For La2MgSiO6 (R-3), the biaxial strain in the (0001) plane giving a density of 6.750 g/cm³ within 0.020 g/cm³ is located by calculations with r2SCAN in VASP. Calculations are available only at the following settings: -3.6, -2.4, -1.2 and 0 %.

The search starts at 0 %, with a result of 6.413 g/cm³. It is known that stretching a crystal usually lowers its density. As the value was too low, the search moved to -1.2 %, and the result was 6.526 g/cm³. A linear estimate based on the last two runs points to about -3.6 %, and the nearest available setting, -3.6 %, yields 6.756 g/cm³. This lies within the tolerance of the target value, and the search ends here.